To find out which strain along [001] under uniaxial stress brought the density of MgO2 (Pa-3) to 3.292 g/cm³ (within 0.005 g/cm³), I did a series of calculations in SIESTA with WC. The calculations could only be run at -3, -1.5, 0, +1.5 and +3 %.

The starting point was 0 %, and the run there gave 3.239 g/cm³. Since stretching a crystal usually lowers its density and the current value was too low, the next run went to -3 %. That run gave 3.289 g/cm³. Since that was close enough to 3.292 g/cm³, no further runs were needed.